At which biaxial strain in the (0001) plane does the mean nearest-neighbour distance of Nb3ReSe4S4 (P3m1) reach 2.499 Å, within 0.001 Å? This is determined here through PBE+D3(BJ) calculations in GPAW. The runs were restricted to -2, -1, 0, +1 and +2 %, and no other settings can be evaluated.

The run at 0 % returns 2.485 Å. At this stage the result is too low. It is known that stretching a crystal usually moves its atoms apart. The search therefore moves to +2 %, where the value is 2.499 Å. This lies within the tolerance, and the search ends here.